# Required biaxial strain in the (0001) plane for a target band gap in Ge3N4 (P31c)

This memo tracks a search on Ge3N4 (P31c). The biaxial strain in the (0001) plane is varied until the band gap is 2.542 eV within 0.030 eV. All runs use revPBE in VASP. The crystal structures were relaxed beforehand with PBEsol. Results can be obtained only for -2.4, -1.6, -0.8 and 0 %.

We begin at 0 % and get 2.308 eV.

Too low on the first run, which used an end setting. The remaining settings all lie on one side. Next: -0.8 %. Result: 2.477 eV.

Moving the right way, but not yet there. Next run: -1.6 %. It gives 2.628 eV.

No available setting hits the target. 2.542 eV lies between the results of the adjacent settings -1.6 % and -0.8 %, and both are outside the tolerance. The nearer one is -0.8 %, at 2.477 eV. A linear estimate places the target at about -1.14 %.